# Target band gap of Al7GaN8 (P3m1): determination of the pressure

Calculations with PBE in VASP 6.6.1 determine the pressure at which the band gap of Al7GaN8 (P3m1) comes to 3.440 eV, within 0.010 eV. The choice of setting is restricted to 0, 1.5, 3 and 4.5 GPa.

Starting at 0 GPa gives 3.364 eV. The first run sat at one end of the settings and fell short of the target. Only one side is left to search, so 1.5 GPa comes next, with 3.420 eV.

Moving further in the same direction, a run at 4.5 GPa gives 3.526 eV. With the target between the results at 1.5 GPa and 4.5 GPa, the next run at 3 GPa gives 3.474 eV. No setting meets the tolerance. The target 3.440 eV lies between the results for 1.5 GPa and 3 GPa, but neither is close enough. The nearest is 1.5 GPa, with 3.420 eV. Linear interpolation reaches the target at about 2.1 GPa.